This section searches 11 crystals that contain indium for a crystal with an effective electron mass of 0.23 mₑ, allowing a deviation of 0.01 mₑ. Calculations with revPBE+D3(BJ) in CP2K are carried out for one candidate after another. Values of the band gap for the candidates are known from earlier calculations and are collected below.

| candidate | structure | band gap (eV) |
|---|---|---|
| AlIn2AsP2 | Cm | 1.04 |
| AlIn6P7 | R3m | 0.93 |
| Al3In2As3P2 | Imm2 | 1.43 |
| Ga4InN5 | I-4m2 | 0.99 |
| AlGaIn2O6 | R3 | 2.04 |
| AlInO3 | R32 | 2.40 |
| Ga4InAs3P2 | R3m | 0.65 |
| AlGa2InAsP3 | Pm | 1.05 |
| AlGa2InS6 | R3 | 1.15 |
| AlGaIn4As2P4 | Cm | 0.73 |
| Al2InSb2As | P3m1 | 0.48 |

For crystals that contain indium, earlier results show a general trend: where the band gap is larger, the effective electron mass is mostly larger. This trend guides the choice. The calculation for AlGa2InS6, the first candidate, gives 0.12 mₑ. Because the last result is too low, the search moves to a crystal with a larger band gap, namely AlGaIn2O6 (2.04 eV). The result is 0.23 mₑ. That result is within the tolerance, so this is the crystal that was sought.